Searching crystals that contain iron for a target density

I ask which of 13 crystals that contain iron has a density of 8.35 g/cm³, within 0.20 g/cm³, and calculate the density one candidate at a time with PET-OMAD-S in UPET.

The mean atomic mass is already known for every candidate and is listed below.

\begin{tabular}{lrr}
\hline
candidate & structure & mean atomic mass (u) \\
\hline
FeTeS & P2\_1/c & 71.83 \\
NaFeAs & P4/nmm & 51.25 \\
VAlFe2 & Heusler & 47.40 \\
NbFeBi & half-Heusler & 119.24 \\
NbFeSb & half-Heusler & 90.17 \\
SrFe2P2 & I4/mmm & 52.25 \\
CaFe2As2 & I4/mmm & 60.32 \\
InFePN & Pmm2 & 53.91 \\
LiZnFe2As2 & Pmma & 55.64 \\
FeS2 & Pa-3 & 39.99 \\
Sc6FeSb2 & P-62m & 63.23 \\
NbFeAs & half-Heusler & 74.56 \\
La2TiFeS6 & Fm-3m & 57.39 \\
\hline
\end{tabular}

Among crystals that contain iron, a higher mean atomic mass has mostly gone with a higher density in earlier results, and I rely on this to choose among the candidates.

1. VAlFe2 is calculated first and gives 7.02 g/cm³.
2. Too low. A crystal with a higher mean atomic mass comes next, namely Sc6FeSb2 at 63.23 u, which gives 4.99 g/cm³.
3. Against expectation, Sc6FeSb2 moves the result away from the target. The mean atomic mass clearly does not tell the whole story. With the result below the target, I move to NbFeSb, whose mean atomic mass of 90.17 u is higher. The calculation gives 8.78 g/cm³.
4. The value lies above the target, so I select NbFeAs, with a lower mean atomic mass of 74.56 u. I find 8.24 g/cm³.

The value agrees with 8.35 g/cm³ within the tolerance, so this crystal is the answer to the search.